We are looking among 14 crystals that contain cadmium for one with a density of states near the Fermi level of 0.261 states/eV per atom, to within 0.020 states/eV per atom. Each candidate is calculated separately with PBE in ABINIT 10.8.3.

Earlier calculations give the volume per atom for each candidate, as listed below.

```
candidate          volume per atom (Å³)
Ti2CdN2 (P4mm)                    16.61
Mg3CdN (Pm-3m)                    16.76
CdAu (NiAs type)                  23.03
CaCd (CsCl type)                  28.47
CdSiN2 (P-6m2)                    13.09
CdPt (WC type)                    17.60
CdSnSe2 (P4/mmm)                  25.60
CdNi3N (Pm-3m)                    11.48
Cd3SnSe4 (P4/mmm)                 24.59
CdSnSeS (P4/mmm)                  24.27
YCd2Ge2 (P-3m1)                   23.69
YCd3 (Fm-3m)                      23.30
CdCo3N (Pm-3m)                    11.37
Cd3SnTe4 (P4/mmm)                 29.62
```

Earlier results tell us that for crystals that contain cadmium, the density of states near the Fermi level is mostly lower when the volume per atom is larger. That guides the choice here.

We begin with CdPt and obtain 0.543 states/eV per atom. Too high. The next candidate is Cd3SnSe4, with a larger volume per atom of 24.59 Å³, and it gives 0.153 states/eV per atom. A straight line through the last two results puts the target at a volume per atom of about 22.65 Å³. Of the candidates left, CdAu comes nearest (23.03 Å³), and it gives 0.266 states/eV per atom. That is within the tolerance, so this is the crystal we were looking for.